Here the strain along [0001] under uniaxial stress is varied until the density of WSe2 (P6_3/mmc) comes to 10.31 g/cm³, allowing 0.02 g/cm³ either way. Each run is a GFN1-xTB calculation in tblite. Only the following settings can be run: -4.5, -3, -1.5 and 0 %.

I started at 0 %, which gives 10.04 g/cm³.

The value so far is too low. Since stretching a crystal usually lowers its density, the next setting to try is -3 %, which gives 10.30 g/cm³. That falls within the tolerance around the target, which ends the search.